# Which biaxial strain in the (001) plane sets the mean nearest-neighbour distance of CoNi3Si3Ge (Pm) to a given value

The aim is the biaxial strain in the (001) plane at which CoNi3Si3Ge (Pm) has a mean nearest-neighbour distance of 2.280 Å (tolerance 0.001 Å). Runs were done with MACE-MPA-0 in MACE. The setting can only take the values -2.4, -1.2, 0, +1.2 and +2.4 %.

Starting at +2.4 % gives 2.308 Å.

Current result: too high. Stretching a crystal usually moves its atoms apart, so the correction points one way, and 0 % is the next run. It gives 2.293 Å.

The last two runs, joined by a straight line, reach the target at roughly -2.1 %. At -2.4 %, the nearest possible setting, the result is 2.280 Å.

That is within the tolerance of the target, so the search stops here after three runs.